The target is a lattice parameter a of 5.7361 Å for GaAs (zinc blende), within 0.0008 Å. The setting to vary is the share of Ga replaced by Al. Each run uses PW91 in VASP 6.6.1. The choice of setting is limited to 0, 25, 50, 75 and 100 %.

The first run is at 0 %. It gives 5.7457 Å. The first run sat at an end of the range. Its value was too high. So only the settings on one side are left. We try 50 % next and get 5.7384 Å. The last two runs give a straight line. It reaches the target at about 66 %. We run at 75 %, the nearest setting, and get 5.7345 Å. The search ends without a match. 5.7361 Å falls between the results of the neighbouring settings 50 % and 75 %, but neither is within the tolerance. The closest is 75 %, at 5.7345 Å. Interpolating in a straight line gives about 65 %.